Determination of the pressure required for a target electronic permittivity in Si3Ge2SnN8 (Pm)

The electronic permittivity of Si3Ge2SnN8 (Pm) was calculated with the unnamed plane-wave code at the PBEsol level for several values of the pressure, until a value of 5.06 was reached within 0.01. Only the settings 0, 5, 10 and 15 GPa could be sampled in the calculations.

At 0 GPa, a value of 4.99 was obtained.
The first run was performed at an end of the range of settings and fell short of the target. The remaining candidates therefore lay on one side only, and the calculation was repeated with 5 GPa, giving 5.01.
A linear estimate from the previous two runs suggests 17.5 GPa. Accordingly, 15 GPa was chosen as the nearest available setting, yielding 5.17.
A linear estimate based on the last two results places the target near 8.1 GPa. The closest available setting is 10 GPa, at which 5.06 was obtained.
This result agrees with the target within the tolerance, so that no further runs were required.

A complete list of the runs, given in the order of execution, is provided in the table below.

| pressure (GPa) | electronic relative permittivity |
|---|---|
| 0 | 4.99 |
| 5 | 5.01 |
| 15 | 5.17 |
| 10 | 5.06 |